### Searching among crystals that contain iron for a target net spin moment per atom

Which of 11 crystals that contain iron has a net spin moment per atom of 0.529 μB, within 0.070 μB, is settled here by calculating the candidates one after another with r2SCAN in VASP. The crystal structures had been relaxed beforehand with PBEsol.

For each candidate, the density of states near the Fermi level is already known from earlier calculations and is given in the following table.

```
candidate   structure  DOS within 0.2 eV of the Fermi level (states/eV per atom)
Fe3Co2Pt        P-3m1                                                       0.83
Mn2FeNi          P2/m                                                       1.22
Fe3Co2Ni       P4/mmm                                                       0.80
CaFe2Sb2       I4/mmm                                                       0.71
Fe3Pt      Cu3Au type                                                       0.96
Fe6NiGe        P4/mmm                                                       0.67
Fe2CoNi       Heusler                                                       1.25
Fe4Te3Se        P-6m2                                                       0.77
ScFe2BiO6        C2/m                                                       0.32
CrFeCoGe        F-43m                                                       0.53
FeSbTeC        Pmn2_1                                                       0.56
```

The choice of the next candidate draws on earlier results for crystals that contain iron: there, a higher density of states near the Fermi level mostly accompanies a larger net spin moment per atom. First, Fe3Co2Ni is calculated, giving a net spin moment per atom of 2.195 μB. To bring the value down, the next candidate is CrFeCoGe, whose density of states near the Fermi level is lower at 0.53 states/eV per atom. The result is 0.751 μB. Next comes ScFe2BiO6, chosen for its lower density of states near the Fermi level of 0.32 states/eV per atom because the last result was too high, and it yields 0.564 μB. Since the result is close enough to the target of 0.529 μB, this is the crystal sought, found after three runs.